Finding the pressure that gives K2AgWBr6 (Fm-3m) a chosen mean nearest-neighbour distance

The aim here is to find the pressure at which K2AgWBr6 (Fm-3m) has a mean nearest-neighbour distance of 2.774 Å, within 0.003 Å. The mean nearest-neighbour distance was calculated with vdW-DF-C09 in SIESTA 5.4.2. Runs could be performed only at 0, 1, 2 and 4 GPa.

Starting at 0 GPa, we obtain 2.794 Å.

Our value is too high. We know that pressure usually brings the atoms closer together, so the next setting to try is 1 GPa, and it yields 2.776 Å.

The result falls within the tolerance, which completes the search after two runs.